At what strain along [0001] under uniaxial stress does GeTe (R3m) reach a mean nearest-neighbour distance of 2.8117 Å, to within 0.0006 Å? To find out, we run r2SCAN calculations in the unnamed plane-wave code at several settings. Calculations are possible at 0, +1.2, +2.4 and +3.6 %, and at no other settings.

At +2.4 %, the first calculation comes out at 2.8074 Å. Too low so far. A second run at +1.2 % will show which direction to take, and it gives 2.8102 Å. The last two results, joined by a straight line, point to about +0.6 %. Running at the nearest available setting, 0 %, gives 2.8130 Å. The search ends without a match. The target 2.8117 Å lies between the results for 0 % and +1.2 %, which are neighbouring settings, but neither result is within the tolerance. The closest is 0 %, with 2.8130 Å. A straight line between the two results reaches the target at about +0.6 %.